## Crystals of three elements: looking for a suitable minimum direct gap

Here is the search for a minimum direct gap of 2.50 eV, within 0.06 eV, among 13 crystals of three elements. The minimum direct gap was calculated for one candidate at a time, with r2SCAN+D3(BJ)-ATM in the unnamed plane-wave code. For each candidate, the mean nearest-neighbour distance is known from earlier work, and I've listed it below.

| candidate | mean nearest-neighbour distance (Å) |
|---|---|
| H6SeC8 (P2_1) | 1.210 |
| Zn3CdS4 (P-43m) | 2.360 |
| MoTeSe (R3m) | 2.599 |
| Si5SnC6 (P3m1) | 1.891 |
| YNbO4 (P-4m2) | 2.091 |
| GaInSe2 (R3m) | 2.556 |
| Cd4SeS3 (P3m1) | 2.548 |
| KMgF3 (cubic perovskite) | 2.148 |
| Zr3Se4S2 (C2/m) | 2.618 |
| B6PN5 (Cm) | 1.596 |
| NbSbO4 (P2_1/c) | 1.916 |
| Li4AsH (I4_1/a) | 1.971 |
| LiAg3O2 (R-3m) | 1.911 |

Within crystals of three elements, earlier results point to a smaller minimum direct gap for those with a larger mean nearest-neighbour distance in most cases, so I used that as a guide. The search began with Cd4SeS3, giving 1.25 eV. Since the result is below the target, I picked Zn3CdS4, whose mean nearest-neighbour distance is smaller, at 2.360 Å. It came out at 2.34 eV. The value falls short, which calls for a smaller mean nearest-neighbour distance. YNbO4, with 2.091 Å, gave 2.52 eV. This crystal fits the target, so no further candidates needed checking.